Formation energy target across crystals that contain zinc

Goal: among 11 crystals that contain zinc, find one with a formation energy of -0.9074 eV/atom, within 0.0200 eV/atom. Formation energy is calculated one candidate at a time with r2SCAN in GPAW 26.7.0. The table lists the known mean atomic mass of each candidate.

| candidate | mean atomic mass (u) |
|---|---|
| Zn2TeSe (P-4m2) | 84 |
| Zn4TeSeS2 (Pm) | 67 |
| ZnCd2HgSe4 (Pm) | 101 |
| Mg3ZnSi2Sn2O12 (P1) | 31 |
| Zn4Se3S (Cm) | 66 |
| ZnCuO2 (P4/mmm) | 40 |
| Zn2Ge2As3P (C2) | 66 |
| Zn3CdSeS3 (R3m) | 60 |
| Zn6Se5S (Cm) | 68 |
| Zn2SeS (P3m1) | 60 |
| Zn5HgTe6 (P3m1) | 108 |

Guide for the selection: in earlier results for crystals that contain zinc, mean atomic masses and formation energies mostly rise together.

Run 1, Zn2Ge2As3P: -0.2514 eV/atom. This is too high, so a crystal with a lower mean atomic mass comes next: ZnCuO2, whose mean atomic mass is 40 u. It gives -1.0292 eV/atom. This lies below the target. A crystal with a higher mean atomic mass is tried next: Zn3CdSeS3, at 60 u. The result is -0.9049 eV/atom. This crystal is the one the search was looking for.